**Finding a crystal with a given band gap among crystals that contain silicon**

The task is to find, among 11 crystals that contain silicon, one with a band gap of 6.237 eV to within 0.200 eV. I run r2SCAN+D3(BJ) in VASP for one candidate after another. I took the structures from an earlier relaxation with r2SCAN. For every candidate, the mean atomic mass is known in advance and given below.

```
candidate   structure  mean atomic mass (u)
CdSi2SnO6        C2/c                  38.3
Si4GeC3          Amm2                  27.6
SiGeSn2O8        Pmmm                  38.8
SiSnPbC          Pmm2                  91.5
Cu2HgSiTe4       Ama2                 108.3
ZnSiP2          I-42d                  38.9
Al2SiO5          Pnma                  20.3
Si3GeC2        P6_3mc                  30.2
MgSi2SnO6        C2/c                  29.5
SiGe7            P3m1                  67.1
SiO2           C222_1                  20.0
```

Earlier results for crystals that contain silicon show that those with a higher mean atomic mass mostly have a smaller value of band gap. I use this to choose the next candidate.

The search begins with Al2SiO5. Its band gap is 5.964 eV. Too low, so I move to a lower mean atomic mass and pick SiO2 (20.0 u). The result is 6.322 eV. This crystal meets the target, and I end the search.